This study identifies, by calculation, the shear strain between [1-100] and [11-20] required for the mean nearest-neighbour distance of C (P6_3/mmc) to equal 1.408 Å within 0.001 Å. All runs use r2SCAN+rVV10 as implemented in the unnamed code. Runs are available exclusively at 0, +1.12, +2.25 and +3.38 %, and no intermediate settings were examined.

An initial run at +1.12 % yields 1.413 Å. With the result too high and only one point available, the trend cannot be inferred, so we also calculate at +3.38 %, obtaining 1.403 Å. A linear estimate from the two latest runs gives approximately +2.3 %. Running at the nearest available setting, +2.25 %, yields 1.408 Å. The result agrees with 1.408 Å to within the tolerance, so the search ends here, after three runs in total.